Target: a density of 4.802 g/cm³ for Ti2N (rutile), within 0.010 g/cm³. Setting: biaxial strain in the (110) plane. Method: SevenNet-l3i5 in SevenNet 0.13.0. The available settings are limited to -1.2, 0, +1.2 and +2.4 %.

Run one is at 0 % and comes out at 4.879 g/cm³.

The current value is too high. It is known that stretching a crystal usually lowers its density, so +1.2 % is the sensible next setting. It gives 4.807 g/cm³.

Close enough to 4.802 g/cm³, so no further runs are needed.